The task is to find, among 11 crystals of space group Cc, a crystal with a minimum direct gap of 1.8 eV, to within 0.1 eV. Each candidate is calculated separately with r2SCAN in the unnamed code. For every candidate, the volume per atom is already known from earlier calculations. Here they are.

| candidate | volume per atom (Å³) |
|---|---|
| Hf3Ge3N8 | 14.5 |
| Cu2GeS3 | 18.3 |
| Ca2MgS3 | 28.0 |
| HfSiN2O | 15.1 |
| Mg2CdSe3 | 27.1 |
| SiGeN2O | 12.8 |
| Cs3La3Si2Br4 | 41.3 |
| Sb2TeSeS | 33.6 |
| Ga2S3 | 22.0 |
| BaPI | 36.8 |
| TiGeP2O | 20.5 |

Among crystals of space group Cc, a larger volume per atom has mostly gone with a smaller minimum direct gap in earlier results. This helps us decide which candidate to try.

We begin with BaPI. Its minimum direct gap comes out as 0.6 eV. Too low. To bring the value up, we move to a smaller volume per atom. The next candidate is Ca2MgS3 with 28.0 Å³, and it gives 4.1 eV. From the last two points, a straight line gives a volume per atom of about 33.8 Å³ for the target. We pick Sb2TeSeS, whose volume per atom of 33.6 Å³ is nearest, and obtain 1.3 eV. In all, three runs were made, and none produced the crystal we were after. The rule that steered the search, read together with these results, places the wanted volume per atom between 28.0 Å³ and 33.6 Å³. No untried candidate has a value there. The closest was Sb2TeSeS, at 1.3 eV.